### Locating a prescribed effective electron mass within crystals that contain zirconium

The task is to find a crystal with an effective electron mass of 0.67 mₑ, within 0.01 mₑ, among 9 crystals that contain zirconium. Each candidate is calculated separately with PBEsol+U in VASP. Before these calculations, the structures were relaxed with PBE.

Earlier calculations give the band gap of every candidate. These values are collected in the following table.

```
candidate   structure  band gap (eV)
NaLaZr2O6        Cmmm          2.596
ZrHfGe2O8         I-4          3.851
Zr2HfSnO8        Pmm2          2.354
ZrHfTi2S8          Pm          0.782
ZrSnPb2O6         R3m          2.884
BaZr2PbO6        Amm2          3.352
ZrHfGe2O8          Pm          1.738
ZrSiO4             C2          4.957
ZrHfTi2Se8         Pm          0.486
```

Earlier results for crystals that contain zirconium show that those with a larger band gap mostly have a larger effective electron mass. This trend guides the choice of the next candidate.

The search starts with ZrHfGe2O8 (Pm). The result is 0.36 mₑ.

The next candidate, ZrSiO4, has a larger band gap of 4.957 eV, since the last result was too low. It gives 0.67 mₑ.

This meets the target of 0.67 mₑ within the tolerance. The crystal sought has been found after two runs.